r2SCAN calculations in VASP are used to find the biaxial strain in the (0001) plane at which InN (wurtzite) has a mean nearest-neighbour distance of 2.1818 Å, to within 0.0007 Å. Runs are limited to 0, +0.75, +1.5 and +2.25 %.

The first run, at 0 %, gives 2.1635 Å. The value so far is too low. Since stretching a crystal usually moves its atoms apart, the next setting is +0.75 %, which gives 2.1716 Å. On a straight line through the last two runs, the target falls at about +1.69 %. The run at +1.5 %, closest to that, gives 2.1799 Å. Right direction, not far enough. Next at +2.25 %: 2.1835 Å. The target of 2.1818 Å falls between the results of two adjacent settings, +1.5 % and +2.25 %. Both miss the tolerance, so the search stops without a match. The best available is +2.25 % at 2.1835 Å. A linear estimate places the target at about +1.90 %.

Runs, in the order made:

| strain (%) | mean nearest-neighbour distance (Å) |
|---|---|
| 0 | 2.1635 |
| 0.75 | 2.1716 |
| 1.5 | 2.1799 |
| 2.25 | 2.1835 |